For AlGaInN3 (Cc), we look for the strain along [010] under uniaxial stress that brings the mean nearest-neighbour distance to 1.958 Å, allowing a deviation of 0.001 Å, and we do so by running PBE calculations in Quantum ESPRESSO. In answering this, we are restricted to the settings at which a run can be made, namely -0.8, 0, +0.8 and +1.6 %.

Starting at 0 %, we obtain 1.961 Å.

We know that stretching a crystal usually moves its atoms apart. With the current value too high, this points us toward -0.8 %, and the run there gives 1.958 Å. That falls within the tolerance, so no further runs are needed, and the search is complete after two runs.